We search 8 crystals of space group P4mm for a net spin moment per atom of 0.99 μB within 0.04 μB, calculating each candidate separately with PBE+D3(BJ) in GPAW 26.7.0. Earlier calculations give the density of states near the Fermi level of each candidate, listed below.

| candidate | DOS within 0.2 eV of the Fermi level (states/eV per atom) |
|---|---|
| Mn4Te3Se | 0.73 |
| Fe2PBr | 0.63 |
| Fe4Te3Se | 0.65 |
| Fe4TeS3 | 0.63 |
| Fe2AsCl | 0.47 |
| Fe4Te3S | 0.67 |
| Fe2AsI | 0.57 |
| Cr4Te3Se | 0.75 |

The search draws on a trend from earlier results: crystals of space group P4mm with a higher density of states near the Fermi level mostly have a smaller net spin moment per atom. We start with Fe4Te3S, whose net spin moment per atom comes out as 0.57 μB. To raise the value, the next candidate is Fe2AsI, with a lower density of states near the Fermi level of 0.57 states/eV per atom. It gives 1.15 μB. The result exceeds the target. We pick Fe2PBr, with a higher density of states near the Fermi level of 0.63 states/eV per atom, and obtain 1.11 μB. To bring the value down, the next candidate is Fe4Te3Se, with a higher density of states near the Fermi level of 0.65 states/eV per atom. It gives 0.97 μB. This crystal meets the target, and the search ends.